Among 8 films that contain yttrium, we look for one whose ionisation energy is 3.099 eV, give or take 0.050 eV, using PBEsol in Quantum ESPRESSO 7.5 to calculate one candidate after another.

The following table lists the band gap of the candidates, known from earlier calculations.

| candidate | crystal structure | film | band gap (eV) |
|---|---|---|---|
| LaYSc2O6(010) | Cm | 5.2 Å | 2.828 |
| Y2Sc3N5(010) | Immm | 4.6 Å | 0.451 |
| Y2O3(001) | P-42_1c | 5.9 Å | 2.489 |
| Y2Al3Ga5N10(11-20) | – | 8 Å, Y at the surface | 1.747 |
| YScInN3(100) | C2/m | 9.8 Å | 0.830 |
| YTaO4(010) | P2/c | 16.3 Å | 4.106 |
| YAl2InN4(010) | – | 12 Å, Y at the surface | 0.955 |
| YSc2InN4(010) | C2/m | 8.2 Å | 0.698 |

Among films that contain yttrium, a larger band gap has mostly gone with a higher ionisation energy in earlier results, and the search uses this to pick candidates. We begin with YTaO4(010). Its ionisation energy comes out as 7.629 eV. The result is too high. Aiming lower, we pick a candidate with a smaller band gap, namely Y2Sc3N5(010) with 0.451 eV, and obtain 3.108 eV. That is close enough to the target to end the search, after two runs, with this crystal.